The task is to find the biaxial strain in the (0001) plane at which In2O3 (R-3c) has a volume per atom of 13.08 Å³, to within 0.02 Å³. I use PET-OMat-S in UPET for the runs. Only the following settings can be used for a run: -2, -1, 0, +1 and +2 %.

The first run, at 0 %, gives 13.28 Å³. The value so far is too high. Since stretching a crystal usually gives it more volume, I moved to −1 %, which gave 13.15 Å³.

From the last two runs, a linear estimate gives roughly −1.5 %. I use −2 %, as close as the settings allow, and get 13.03 Å³. Between the neighbouring settings −2 % and −1 % the result passes 13.08 Å³, but it lands within the tolerance at neither. The nearest result is 13.03 Å³, at −2 %. A straight-line estimate places the target at about −1.6 %.